Cd2Ge2As3P (C2): adjusting the share of As replaced by Bi to reach a set density

The task in this exercise is to find the share of As replaced by Bi that brings the density of Cd2Ge2As3P (C2) to 6.04 g/cm³, to within 0.08 g/cm³, using PBEsol as implemented in VASP 6.6.1. Calculations are available only at the following settings: 0, 33.3, 66.7 and 100 %.

The first run, at 0 %, gives 5.35 g/cm³. Here the first result is too low, and it came from an extreme setting. That leaves settings on one side only. Taking 66.7 % next, we obtain 6.56 g/cm³. From a linear estimate based on the last two results, the target lies near 38 %. At 33.3 %, the closest setting, the result is 6.01 g/cm³. We have reached the target of 6.04 g/cm³ within the tolerance, so we stop.